For Sr2NbRuO6 (P4/mmm), the pressure is sought at which the lattice parameter c equals 4.0465 Å to within 0.0020 Å. The runs use MACE-MPA-0 in MACE. Calculations can be done at 0, 1.5, 3 and 4.5 GPa and at no other setting.

The first run, at 0 GPa, gives 4.0715 Å.

It is known that pressure usually shortens the lattice parameters. With the current value too high, the search continues at 1.5 GPa, which yields 4.0580 Å.

A straight line through the two latest results crosses the target near 2.8 GPa. The closest available setting is 3 GPa, and it yields 4.0453 Å.

With this value the target of 4.0465 Å is met, and no further run is needed.